Which of 14 crystals of three elements has a volume per atom of 10.1 Å³, within 0.9 Å³? We calculate the volume per atom for one candidate at a time with PBEsol+D3(BJ) in GPAW. The table below lists the known mean atomic mass of each candidate.

```
candidate                   mean atomic mass (u)
HfPbO3 (cubic perovskite)                     87
GaInAs2 (P-4m2)                               84
CsPbCl3 (cubic perovskite)                    89
BaPbO3 (cubic perovskite)                     79
ZrTiN2 (P4/mmm)                               42
KAlO3 (cubic perovskite)                      23
PbZrO3 (cubic perovskite)                     69
Zr2AlSi (Amm2)                                59
BaTiO3 (Amm2)                                 47
BaTaO3 (cubic perovskite)                     73
CsSnI3 (cubic perovskite)                    126
MgAl2C2 (P-3m1)                               20
Cd2SeS (P3m1)                                 84
BaTiO3 (P4mm)                                 47
```

For crystals of three elements, earlier results suggest that the volume per atom is mostly larger where the mean atomic mass is higher. We let this guide the search.

1. Our first choice is PbZrO3. Its volume per atom is 13.9 Å³.
2. Too high, so we move to a lower mean atomic mass and try Zr2AlSi (59 u). Its result is 17.7 Å³.
3. With Zr2AlSi, the result went away from the target, contrary to the rule of thumb. Clearly the mean atomic mass is not the whole story, but we continue. To bring the result down, we choose ZrTiN2, whose mean atomic mass is lower at 42 u. The calculation gives 10.4 Å³.

So this is the crystal in question, and no further candidates need to be checked.